**Films with (11-20) faces: search for a crystal with the required electron affinity**

Which of 14 films with (11-20) faces has an electron affinity of 3.18 eV, within 0.08 eV? Candidates were calculated one at a time using PBEsol in Quantum ESPRESSO 7.5. Before these calculations, all structures were relaxed with PBE. Values of band gap for all candidates, taken from previous calculations, were as follows.

| candidate | crystal structure | film | band gap (eV) |
|---|---|---|---|
| CdZnS2(11-20) | P3m1 | 8.0 Å | 2.022 |
| In2TeC(11-20) | R3m | 8.0 Å | 0.623 |
| Al2BAs3(11-20) | P3m1 | 7.7 Å | 0.809 |
| Pb2SeS(11-20) | R-3m | 4.3 Å | 1.659 |
| B2PN(11-20) | R3m | 7.3 Å | 0.151 |
| BeTe(11-20) | wurtzite | 16.0 Å | 2.113 |
| YAlO3(11-20) | R-3c | 10.6 Å | 3.975 |
| SiGe(11-20) | wurtzite | 11.9 Å, H-capped | 1.090 |
| AlBAs2(11-20) | – | 9 Å, As at the surface | 0.391 |
| ZnHg4S5(11-20) | R3m | 8.3 Å | 0.875 |
| AlBN2(11-20) | P3m1 | 7.1 Å | 2.102 |
| GaAlP2(11-20) | R3m | 7.8 Å | 1.278 |
| GaInAsP(11-20) | P3m1 | 8.3 Å | 1.336 |
| Mg5Se2S3(11-20) | R3m | 8.2 Å | 2.939 |

Previous results for films with (11-20) faces had shown that a larger band gap was mostly accompanied by a smaller electron affinity, and the next pick was based on this.

SiGe(11-20) was calculated first. Its electron affinity came out at 3.39 eV.

The value was above the target. GaInAsP(11-20) followed, with a larger band gap of 1.336 eV, and yielded 3.95 eV.

With GaInAsP(11-20), the value moved away from the target even though the band gap suggested otherwise. The search continued with this in mind. To bring the value down, a larger band gap was needed. BeTe(11-20), at 2.113 eV, was calculated and returned 3.13 eV.

The requirement was met, and no further crystals were examined.